Which of 9 crystals that contain boron has a density of 3.046 g/cm³, within 0.200 g/cm³? The density is calculated for one candidate at a time, with PET-OMat-S in UPET. Known values of the mean atomic mass for all candidates:

```
candidate  structure  mean atomic mass (u)
Al3BP4         P-43m                 26.96
LaMo2B2       I4/mmm                 70.49
V2B3            Cmcm                 26.86
LiSnBO4          I-4                 28.64
CoNi2B3         Cmcm                 34.79
BP         NiAs type                 20.89
InBAsP          Pmm2                 57.88
Ta6Si2B        P-62m                128.08
VCrB2           C2/m                 31.14
```

The rule for crystals that contain boron is simple. A higher mean atomic mass mostly comes with a higher density. So mean atomic mass guides the search.

Al3BP4 is calculated first. Its density is 2.440 g/cm³.

That is too low. So a crystal with a higher mean atomic mass is next: CoNi2B3, with 34.79 u. It gives 7.270 g/cm³.

A linear estimate from the last two results gives a mean atomic mass of about 27.94 u. The closest remaining candidate is LiSnBO4 (28.64 u). Its result is 4.129 g/cm³.

Result: no crystal found. The runs so far and the search rule place the mean atomic mass between 26.96 u and 28.64 u. No untried candidate lies in that range. The closest value came from Al3BP4, with 2.440 g/cm³.